### The mean nearest-neighbour distance of TaNbRu2 (P4/mmm) as a function of biaxial strain in the (001) plane

Target: a mean nearest-neighbour distance of 2.708 Å for TaNbRu2 (P4/mmm), within 0.001 Å. Setting: biaxial strain in the (001) plane. Method: PBEsol in GPAW. Calculations are available only at -1.6, -0.8, 0, +0.8 and +1.6 %.

The search begins at 0 %, with a result of 2.698 Å. So far the value is too low. The next setting is +0.8 %, chosen because stretching a crystal usually moves its atoms apart. It gives 2.702 Å. A linear estimate from the last two runs gives about +2.00 %. We run at +1.6 %, the closest setting, and obtain 2.707 Å. The tolerance is met, and the search ends here.